**Tuning the band gap of ZrSeS (single layer) by biaxial strain in its plane**

The question is which biaxial strain in its plane brings the band gap of ZrSeS (single layer) to 1.664 eV, within 0.030 eV. Each run uses HSE06 in VASP. The structures used here were relaxed with PBEsol in advance. Only the settings 0, +1, +2 and +3 % are available for runs.

Starting at +1 % gives 1.480 eV.

This is below the target. To find the direction, a second run follows at +2 %, giving 1.617 eV.

Right direction, too short a step. The next run, at +3 %, gives 1.745 eV.

The search ends without a match. The target of 1.664 eV falls between the results for +2 % and +3 %, both outside tolerance. +2 % comes closest with 1.617 eV, and linear interpolation puts the target at about +2.4 %.

The runs above, in sequence:

```json
[
  {"strain (%)": 1, "band gap (eV)": 1.480},
  {"strain (%)": 2, "band gap (eV)": 1.617},
  {"strain (%)": 3, "band gap (eV)": 1.745}
]
```